For Cu (fcc), the biaxial strain in the (001) plane required for a density of 8.84 g/cm³ within 0.01 g/cm³ is located by successive MEAM runs in LAMMPS 22 Jul 2025. Calculations are available only at the following settings: 0, +0.75, +1.5 and +2.25 %.

An initial run at 0 % gives 8.95 g/cm³. The result so far is too high. Given that stretching a crystal usually lowers its density, +0.75 % is chosen next and yields 8.91 g/cm³.

The linear estimate is +2.06 %. The nearest setting, +2.25 %, is calculated next and gives 8.84 g/cm³. This agrees with the target within the tolerance. The search ends after three runs.